Selecting from crystals of four elements on the basis of effective hole mass

From a pool of 9 crystals of four elements, one candidate at a time is calculated with rVV10 in VASP, with the goal of finding an effective hole mass of 0.88 mₑ to within 0.03 mₑ. The calculations employ structures relaxed in advance with PBEsol.

The minimum direct gap of each candidate, known from earlier calculations, is listed below.

```
candidate  structure  minimum direct gap (eV)
YSc2InN4       I-4m2                    0.769
K2CdCl2F2     I4/mmm                    4.314
Ga6SbAsP4         Cm                    0.653
K2MgCl2F2     I4/mmm                    4.882
Al2GaBN4       I-42m                    3.224
K2HgCl2F2     I4/mmm                    3.315
K2ZnCl2F2     I4/mmm                    4.451
AlGaIn4P6         Cm                    0.922
YScGaN3         P3m1                    1.816
```

Previous results for crystals of four elements reveal a positive correlation: those with a larger minimum direct gap mostly exhibit a larger effective hole mass. This informs the order of evaluation.

K2CdCl2F2 is calculated first and gives 0.74 mₑ. The result is below the target, so K2MgCl2F2, with a larger minimum direct gap of 4.882 eV, is calculated next and gives 1.66 mₑ. A linear estimate based on the two latest results gives a minimum direct gap of about 4.400 eV. The closest remaining crystal, K2ZnCl2F2 (4.451 eV), yields 0.88 mₑ. The target is reproduced within the tolerance, and this crystal is accordingly selected.